**Rb2Se (antifluorite): adjusting pressure to obtain a required band gap**

For Rb2Se (antifluorite), the question is which pressure yields a band gap of 2.03 eV, within 0.02 eV. The answer is sought through PBE calculations performed with FLEUR MaX-R8.1. Prior to these calculations, all structures were relaxed using r2SCAN. The admissible settings are limited to 0, 1, 2 and 4 GPa.

The search begins at 1 GPa, which gives 1.94 eV. The first value lies below the target. To determine which way to proceed, a second calculation is made at 4 GPa, giving 2.15 eV. On a linear estimate from the last two runs, about 2.3 GPa is required. The run at 2 GPa, closest to this, gives 2.02 eV. This meets the target within the tolerance. The search concludes after three runs.